The search covers 13 crystals that contain titanium. The goal is a density of states near the Fermi level within 0.04 states/eV per atom of 0.34 states/eV per atom, computed with WC in GPAW 26.7.0 for one candidate after another.

The table lists the known mean atomic mass of every candidate.

\begin{tabular}{lr}
\hline
candidate & mean atomic mass (u) \\
\hline
Ti2CuW (P4/mmm) & 85.8 \\
TiMo (Cmmm) & 71.9 \\
TiCu (CsCl type) & 55.7 \\
TiCu4Ru (F-43m) & 67.2 \\
TiGa (P4/nmm) & 58.8 \\
TiTaW2 (Pmmm) & 149.1 \\
TiTaWMo (Cmm2) & 127.2 \\
Ti2CrSi6 (C222) & 35.1 \\
TiSi2 (Fddd) & 34.7 \\
TiRh (CsCl type) & 75.4 \\
TiMo (CsCl type) & 71.9 \\
TiSi (P4/nmm) & 38.0 \\
TiB2 (P6/mmm) & 23.2 \\
\hline
\end{tabular}

In earlier results on crystals that contain titanium, the density of states near the Fermi level was mostly higher for those with a higher mean atomic mass. This trend guides the choice.

TiCu is calculated first and gives 0.86 states/eV per atom. To bring the value down, the next choice has a lower mean atomic mass: TiB2, with 23.2 u, giving 0.14 states/eV per atom. A linear estimate from the last two results places the target near a mean atomic mass of 32.2 u. The closest candidate left is TiSi2, at 34.7 u, which yields 0.37 states/eV per atom. That matches the target of 0.34 states/eV per atom, and the search among the crystals stops here.